Finding the strain along [11-20] under uniaxial stress that gives ScAlN2 (R-3m) a target minimum optical phonon frequency

At which strain along [11-20] under uniaxial stress does the minimum optical phonon frequency of ScAlN2 (R-3m) reach 185.45 cm⁻¹, within 1.00 cm⁻¹? Calculations with PET-OMat-S in UPET 0.3.1 answer this. Calculations are available only at the following settings: 0, +1, +2 and +3 %.

At 0 %, the result is 205.77 cm⁻¹. Starting at an extreme setting gave a value above the target. The remaining candidates therefore all lie on one side, and +2 % is tried next. The result is 193.66 cm⁻¹. A straight line through the last two runs reaches the target at about +3.4 %. The nearest available setting is +3 %, which gives 185.24 cm⁻¹. Here the result meets the tolerance, and the search ends.